We look for the strain along [001] under uniaxial stress at which Fe2Co5Ni (P4/mmm) has a uniaxial stress of −3.6 GPa, within 0.4 GPa, using PBEsol calculations in VASP 6.6.1. Calculations are available only at the following settings: -2, -1, +1 and +2 %.

Starting at +1 %, the run gives 2.0 GPa. So far the result is too high. It is known that more stretching needs more tensile stress. The search therefore continues with −2 % and obtains −3.4 GPa. That falls within the tolerance, which ends the search. It took two runs in total.